### Steering CuF2 (single layer) towards a target effective hole mass through the biaxial strain in its plane

The question is simple: for which biaxial strain in its plane does the effective hole mass of CuF2 (single layer) come to 2.011 mₑ, within a margin of 0.004 mₑ? Calculations with PBEsol+U in VASP supply the answer. Before any of these values were calculated, the structures were relaxed using r2SCAN. The choice is limited, as the calculations can be carried out only at -1.2, 0, +1.2 and +2.4 %.

Starting at 0 %, we obtain 2.004 mₑ. The result lies below the target. To learn which way to move, we need a second point, so the next run is at +2.4 %. It comes out at 1.919 mₑ. That moved away from the target, so we turn round and try -1.2 % on the other side, which gives 2.022 mₑ. No available setting hits the target. The neighbouring settings -1.2 % and 0 % bracket 2.011 mₑ, yet both miss it by more than the tolerance allows. The nearest result comes from 0 %, with 2.004 mₑ. Interpolating linearly between them puts the target at roughly -0.5 %.